For VSbTe4 (single layer), the strain along the line at right angles to a shortest lattice vector under uniaxial stress is sought at which the mean nearest-neighbour distance comes to 2.768 Å, with a tolerance of 0.001 Å. Each run is a PBE calculation in VASP. Calculations are available only at -1.5, 0, +1.5 and +3 %.

The initial run is made at +3 % and gives 2.779 Å.

So far the value is too high. It is known that stretching a crystal usually moves its atoms apart. The next run accordingly used 0 % and obtained 2.768 Å.

This meets the target 2.768 Å within the tolerance, and no further run is needed.